In2Ge2O7 (C2/m): mean nearest-neighbour distance as controlled by pressure

The question addressed here is what pressure gives In2Ge2O7 (C2/m) a mean nearest-neighbour distance of 1.827 Å, to within 0.001 Å. Each step is a calculation with PBEsol, carried out in GPAW 26.7.0. The available settings are limited to 0, 1.5, 3 and 6 GPa.

The first run, at 0 GPa, gives 1.836 Å. It is known that pressure usually brings the atoms closer together. As the value at this point was too high, 3 GPa was chosen next and returned 1.827 Å. As this is close enough to the target of 1.827 Å, no further runs were needed.